I need the strain along [100] under uniaxial stress at which Ti2AlCu (Cmmm) has a volume per atom of 15.456 Å³, with a tolerance of 0.006 Å³. To find it I ran PBE calculations in SIESTA 5.4.2 at several settings. Only the following settings can be run: 0, +1.2, +2.4 and +3.6 %.

My first setting was 0 %, which gives 15.367 Å³. The value so far is too low. Since stretching a crystal usually gives it more volume, I moved to +1.2 %, which gave 15.410 Å³.

From the last two runs, a linear estimate points to about +2.5 %, so I chose +2.4 % as the nearest available setting. It gives 15.455 Å³. The result is within tolerance of the target, so no further runs are needed. Total: three runs.